Minimum direct gap of Ba2ZrTiO6 (P4/mmm) as a function of biaxial strain in the (110) plane

Target: minimum direct gap of Ba2ZrTiO6 (P4/mmm) at 2.21 eV ± 0.01 eV. Variable: biaxial strain in the (110) plane. Method PBE, program GPAW 26.7.0. Runs are available only at -3, -1.5, 0, +1.5 and +3 %.

Run 1, at 0 %: 2.31 eV. To see which way to go from a value that is too high, run at +3 %. It gives 2.12 eV.

From a linear fit to the last two runs, target near +1.6 %. Closest setting +1.5 % gives 2.21 eV. The result is close enough to 2.21 eV. Search ends.